At which share of Se replaced by S does the lattice parameter b of Mg3ZnSe4 (Cm) come to 3.9636 Å, within 0.0100 Å? The following runs with r2SCAN in VASP settle this. In this workflow the setting can take the values 0, 25, 50, 75 and 100 % and nothing in between.

A first run at 25 % yields 4.1124 Å. The result lies above the target. A second run at 50 % is needed to find the direction, and it gives 4.0458 Å. From a straight line through the last two points, the target should lie near 81 %. The nearest setting we can use is 75 %, and it gives 4.0225 Å. That step helped but did not reach the target. A run further on, at 100 %, gives 3.9616 Å. That is close enough to 3.9636 Å to fall within the tolerance, and the search stops after four runs.